The aim is to find the biaxial strain in the (0001) plane at which the density of states near the Fermi level of VSnSe2S2 (P3m1) reaches 0.371 states/eV per atom, within 0.007 states/eV per atom. This is determined by calculations with PBE+D3(BJ) in GPAW. The admissible settings for a run are limited to -1.6, -0.8, 0, +0.8 and +1.6 %.

The first run, at 0 %, gives 0.389 states/eV per atom. This value is too high, and a single run does not show which way to go. A second run is therefore made at -1.6 %, giving 0.325 states/eV per atom. Drawing a straight line through the two latest results gives about -0.45 % for the target. The run is made at -0.8 %, the nearest available setting, and yields 0.352 states/eV per atom. No available setting met the tolerance. The target of 0.371 states/eV per atom lies between the results for the neighbouring settings -0.8 % and 0 %, but neither falls within the tolerance. The closer of the two is 0 %, with 0.389 states/eV per atom. Linear interpolation between the two results places the target at about -0.39 %.

The runs described above are listed in the following table in the order in which they were carried out.

\begin{tabular}{lr}
\hline
strain (\%) & DOS within 0.2 eV of the Fermi level (states/eV per atom) \\
\hline
0 & 0.389 \\
-1.6 & 0.325 \\
-0.8 & 0.352 \\
\hline
\end{tabular}